Which of the crystals that contain carbon has the wanted shear modulus?

This example searches among 12 crystals that contain carbon. The goal is a shear modulus of 208.09 GPa, within 5.00 GPa. Each run calculates one candidate with PET-MAD-S 1.6 in UPET 0.3.1. Earlier calculations give the volume per atom of each candidate. They are listed below.

```
candidate           volume per atom (Å³)
Ti2Nb2C3N (I4/mmm)                10.648
Si4Ge3C (P-43m)                   17.976
AlWCN (P3m1)                      11.724
NbV3C2N2 (Pmm2)                    9.454
Hf5C2N3 (R-3m)                    12.008
W2MoSiC2 (Amm2)                   12.100
Si5Ge5SnC (Pm)                    20.306
Si3GeSnC3 (Pm)                    15.259
Si3Ge3Sn2C2 (R3m)                 19.092
TiWBC (R3m)                       10.674
TiMoCN (R3m)                      10.017
ScC (rock salt)                   12.836
```

Earlier results for crystals that contain carbon show that those with a larger volume per atom mostly have a lower shear modulus. We use this to choose the next candidate.

Start with ScC. Its shear modulus is 75.47 GPa.

Too low. We move to a smaller volume per atom and choose NbV3C2N2 (9.454 Å³). This gives 208.89 GPa.

The search ends here, since this crystal is the one we looked for.